Goal: a Debye temperature of 1484 K (within 4 K) for B3PN2 (I-4m2), reached by changing the biaxial strain in the (100) plane. Calculations were done with PBEsol in Quantum ESPRESSO. Calculations could be set up at -2, -1, 0, +1 and +2 % and at no other settings.

We started at 0 %, which gave 1452 K. Because the value was too low and one run gave no direction, we made a second run at −1 %. It came out at 1468 K.

A linear estimate from the last two runs gave about −2.0 %. At −2 %, the nearest available setting, the result was 1483 K. This was close enough to 1484 K, which ended the search after three runs.